## Search for a minimum direct gap target among crystals of space group P4mm that contain oxygen

Which of the 16 crystals of space group P4mm that contain oxygen has a minimum direct gap of 1.267 eV, to within 0.070 eV? Calculations with PBE+D3(BJ) in the unnamed code answer this, taking one candidate at a time.

Earlier calculations give the following values of formation energy for the candidates.

| candidate | formation energy (eV/atom) |
|---|---|
| ZrCdBr2O2 | -1.9581 |
| LaBiI2O2 | -2.0630 |
| MgTiO3 | -2.7637 |
| Zn3Pb5O8 | -1.0758 |
| KBiO2 | -1.2391 |
| MgSnO3 | -1.7840 |
| SrZrBr2O2 | -2.7117 |
| ZrPbBr2O2 | -2.0279 |
| MgZrO3 | -2.8075 |
| MgSnO2 | -1.7776 |
| MgGeO3 | -1.9086 |
| ZrZnBr2O2 | -1.9126 |
| CdSnO2 | -1.0125 |
| LiBiO2 | -1.4889 |
| Mg3Sn5O8 | -1.6788 |
| NaBiO2 | -1.2788 |

Among crystals of space group P4mm that contain oxygen, a higher formation energy has in earlier results mostly gone with a smaller minimum direct gap. The choice of candidates follows this rule. LaBiI2O2 is calculated first. Its minimum direct gap is 1.926 eV. Too high. Next: LiBiO2, with a higher formation energy (-1.4889 eV/atom). Result: 1.688 eV. Since the value lies above the target, Zn3Pb5O8 is chosen for its higher formation energy of -1.0758 eV/atom. It yields 0.798 eV. A straight line through the last two results puts the target at a formation energy of about -1.2935 eV/atom. Of the crystals left, NaBiO2 comes nearest, with -1.2788 eV/atom, and gives 1.283 eV. With this result the crystal matches the target of 1.267 eV within the tolerance, and the search stops.